We want to find the pressure at which ReWO6 (P4/mmm) has a volume per atom of 13.452 Å³, give or take 0.040 Å³. The runs use PET-OMat-S in UPET 0.3.1. The set of settings that can be run is fixed to 0, 4, 8 and 12 GPa.

The first run, at 12 GPa, gives 13.362 Å³.

The current result is too low. It is known that pressure lowers the volume per atom, so the search continues with 8 GPa. This gives 13.560 Å³.

This search finishes without a setting inside the tolerance. The target of 13.452 Å³ sits between the results of the neighbouring settings 8 GPa and 12 GPa. The better of the two is 12 GPa, giving 13.362 Å³, and a straight line between them meets the target at roughly 10.2 GPa.